I look among 9 crystals of space group R3 that contain oxygen for one with a band gap of 1.2 eV within 0.1 eV, calculating each candidate in turn with PBE+D3(BJ) in Quantum ESPRESSO. I used structures that had been relaxed beforehand with PBE.

The table gives the known mean atomic mass of each candidate.

| candidate | mean atomic mass (u) |
|---|---|
| AlGa3O6 | 33.2 |
| MgZnSiSnO6 | 33.2 |
| MgZnSn2O6 | 42.3 |
| Al2GaInO6 | 33.5 |
| Zn2SiSnO6 | 37.4 |
| AlBi3O6 | 75.0 |
| MgZnSi2O6 | 24.2 |
| AlIn3O6 | 46.7 |
| GaIn3O6 | 51.0 |

Earlier results for crystals of space group R3 that contain oxygen show that those with a higher mean atomic mass mostly have a smaller band gap. I used this to choose among the candidates.

For AlIn3O6, the first candidate, I get 1.6 eV.

That is too high, so I take a crystal with a higher mean atomic mass next: GaIn3O6, with 51.0 u. It gives 1.2 eV.

So this crystal is the one I was looking for, found after two runs.